For WMoTe2S2 (single layer), the biaxial strain in its plane is sought at which the effective electron mass equals 0.428 mₑ within 0.005 mₑ. The search uses rev-vdW-DF2 as implemented in CP2K 2026.2. Only the settings 0, +1.2, +2.4 and +4.8 % are available for these runs.

The search begins at 0 %, where the value is 0.472 mₑ. The first run was made at one end of the range of settings, and its value came out too high. Only settings on one side of it therefore remain, so +1.2 % was run next, giving 0.441 mₑ.

Still short of the target, though heading the right way, so the next run goes on to +2.4 %. The result is 0.417 mₑ. None of the available settings gives a result within tolerance. The nearest is +2.4 %, at 0.417 mₑ. The target, 0.428 mₑ, lies between the results for the neighbouring settings +1.2 % and +2.4 %, and a straight line between these reaches it at about +1.9 %.